We sought, among 14 crystals of space group P4/mmm, a crystal with an elastic constant C13 of 41 GPa to within 4 GPa. Candidates were calculated one after another with PBE using VASP 6.6.1. Earlier calculations provide the volume per atom for all candidates, as summarised below.

\begin{tabular}{lr}
\hline
candidate & volume per atom (Å³) \\
\hline
ZrTiN2 & 11.022 \\
NaLiSc2Se4 & 21.245 \\
KHf2BiO6 & 14.016 \\
Zn2CuAg & 14.606 \\
AlGeAsSe & 20.354 \\
PdIr & 14.798 \\
CsKAu2 & 36.634 \\
TiCrN2 & 9.259 \\
CaTiSO2 & 15.019 \\
Ba2TaGaO6 & 13.657 \\
MgIn3 & 25.646 \\
CsKF2 & 24.893 \\
LaSnPb2 & 29.907 \\
Al3NiAg2 & 15.097 \\
\hline
\end{tabular}

Among crystals of space group P4/mmm, a larger volume per atom has mostly been found together with a lower elastic constant C13 in earlier results, and the selection of candidates was guided accordingly. The calculation for MgIn3, taken first, gives 29 GPa. The value lies below the target. The next candidate, CsKF2, has a smaller volume per atom of 24.893 Å³ and gives 13 GPa. Contrary to the rule of thumb, the result for CsKF2 moved away from the target, indicating that the volume per atom is not the only factor. To raise the result, we selected a crystal with a smaller volume per atom: AlGeAsSe, at 20.354 Å³. Its calculation yields 17 GPa. With the value below the target, the search moved to CaTiSO2, a crystal with a smaller volume per atom (15.019 Å³), which gives 38 GPa. This crystal thus satisfies the target of 41 GPa within the tolerance and is the one sought.